Choice of the thickness of a film with (10-10) faces for a wanted density of states near the Fermi level in Ti (hcp)

For Ti (hcp), a density of states near the Fermi level of 1.71 states/eV per atom is wanted, within 0.03 states/eV per atom. The thickness of a film with (10-10) faces that gives it is found from PBE calculations in Quantum ESPRESSO. No settings other than 5.1, 7.6, 10.2 and 12.7 Å can be used for the runs.

A first run at 7.6 Å gives 1.77 states/eV per atom.

Too high a value is obtained. One run does not show the direction. A second run is therefore made at 12.7 Å, with 1.57 states/eV per atom.

The results at 7.6 Å and 12.7 Å lie on either side of the target. A run at 10.2 Å, between the two, gives 1.69 states/eV per atom.

With this, the tolerance is met after three runs. No further runs are made.